**The share of S replaced by Se that gives CuAg2C3S3N3 (Cm) a chosen band gap**

At what share of S replaced by Se does CuAg2C3S3N3 (Cm) have a band gap of 2.03 eV, within 0.02 eV? r2SCAN+D4 runs in the unnamed plane-wave code are used to find out. All crystals were relaxed with r2SCAN first. At 0, 33.3, 66.7 and 100 % a run is possible, and at no other setting.

A first calculation at 66.7 % returns 2.16 eV. Too high so far. With a single point the direction is unknown, so 100 % is tried next, giving 2.03 eV. This lies within the tolerance. Done in two runs.